Target band gap among crystals that contain indium

Which of 14 crystals that contain indium has a band gap of 0.81 eV, within 0.10 eV? The band gap is calculated with PBE0 in VASP, one candidate at a time. The crystal structures were relaxed beforehand with r2SCAN. The table gives the mean atomic mass, already known, for every candidate.

```json
[
  {"candidate": "InN (wurtzite)", "mean atomic mass (u)": 64},
  {"candidate": "In4SeSO4 (P-6m2)", "mean atomic mass (u)": 63},
  {"candidate": "In3BiP2 (I-4m2)", "mean atomic mass (u)": 103},
  {"candidate": "In2SbAs (P-4m2)", "mean atomic mass (u)": 107},
  {"candidate": "YSc6InN8 (C2/m)", "mean atomic mass (u)": 37},
  {"candidate": "In3SbAs2 (I-4m2)", "mean atomic mass (u)": 103},
  {"candidate": "Al3InN4 (Cm)", "mean atomic mass (u)": 31},
  {"candidate": "AlGaInSb2P (C222_1)", "mean atomic mass (u)": 81},
  {"candidate": "ScInAg2S4 (P2/m)", "mean atomic mass (u)": 63},
  {"candidate": "Sc2AlIn3N6 (Pmmm)", "mean atomic mass (u)": 45},
  {"candidate": "In5As4N (I-4m2)", "mean atomic mass (u)": 89},
  {"candidate": "GaIn2Sb3 (I-4m2)", "mean atomic mass (u)": 111},
  {"candidate": "InAlN2 (R3m)", "mean atomic mass (u)": 42},
  {"candidate": "ScInN2 (P3m1)", "mean atomic mass (u)": 47}
]
```

Earlier results for crystals that contain indium show that a higher mean atomic mass mostly goes with a smaller band gap. This guides the choice among the candidates.

The search starts with InAlN2, whose band gap comes out as 2.61 eV.

To bring the value down, AlGaInSb2P with a higher mean atomic mass (81 u) is calculated next: 1.58 eV.

By a straight line through the last two results, the target lies at a mean atomic mass of about 110 u. GaIn2Sb3 (111 u) is nearest and yields 0.84 eV.

With the result inside the tolerance of the target, this crystal is the one sought. The search took three runs.